The transverse speed of sound of crystals of space group R3m and the search for a target value

A transverse speed of sound of 3.25 km/s, within 0.08 km/s, is the target. The 10 candidates are crystals of space group R3m, and each is calculated individually with SevenNet-l3i5+D3(BJ) in SevenNet.

Earlier calculations give the volume per atom of every candidate. These values are collected in the table below.

```
candidate    volume per atom (Å³)
ZnInTlO4                   13.950
Si4GeC5                    10.633
Al2In3As3P2                25.078
MgScGaO4                   11.362
AlIn3Sb2P2                 28.406
MgCd4O5                    15.798
ScZnTlO4                   13.445
ZnGeN2                     11.652
BaSrSO                     23.891
Cs2CdSeSO6                 18.518
```

Within crystals of space group R3m, earlier results show a trend. Those whose volume per atom is larger mostly have a transverse speed of sound that is lower. This trend guides which candidate is taken next.

The search starts with Cs2CdSeSO6, which gives 1.84 km/s. Since the result is too low, MgScGaO4 is chosen next for its smaller volume per atom of 11.362 Å³. It yields 3.85 km/s. Line through the last two results: volume per atom ≈ 13.498 Å³. Nearest candidate left is ScZnTlO4 at 13.445 Å³. It gives 2.48 km/s. A straight line through the last two points indicates a volume per atom of about 12.274 Å³, and ZnGeN2, whose volume per atom of 11.652 Å³ is the nearest among the rest, returns 3.50 km/s. The search ended after four runs without a match. The results so far and the rule that guided the search place the wanted crystal at a volume per atom between 11.652 Å³ and 13.445 Å³. None of the untried candidates has a volume per atom in that interval. The closest result was that of ZnGeN2, at 3.50 km/s.